Selection by maximum zone-centre phonon frequency without LO shift within a set of crystals of the Cu3Au type

The goal is to find, among 10 crystals of the Cu3Au type, a crystal with a maximum zone-centre phonon frequency without LO shift of 173.4 cm⁻¹. A deviation of 6.0 cm⁻¹ is accepted. The maximum zone-centre phonon frequency without LO shift of each candidate is computed separately with LDA in CP2K 2026.2.

Earlier calculations give the bulk modulus for every candidate. The following table lists them.

| candidate | bulk modulus (GPa) |
|---|---|
| YIn3 | 70.92 |
| ZrZn3 | 121.07 |
| YPb3 | 62.11 |
| YAl3 | 84.05 |
| YSn3 | 69.16 |
| ZrNi3 | 215.28 |
| Ni3Si | 264.97 |
| Ag3Hg | 125.23 |
| Ni3Ge | 244.52 |
| Ti3Hg | 139.93 |

The choice of candidates follows a trend seen in earlier results for crystals of the Cu3Au type. In these, a higher bulk modulus usually comes with a higher maximum zone-centre phonon frequency without LO shift.

The calculation for YSn3 comes first. It yields 154.7 cm⁻¹.

This is too low. A crystal with a higher bulk modulus is next: YAl3, with 84.05 GPa. It gives 302.4 cm⁻¹.

A straight line through the last two results puts the target at a bulk modulus of about 71.05 GPa. Of the crystals left, YIn3 comes nearest with 70.92 GPa, and it gives 171.0 cm⁻¹.

This crystal fulfils the target of 173.4 cm⁻¹. The search is complete.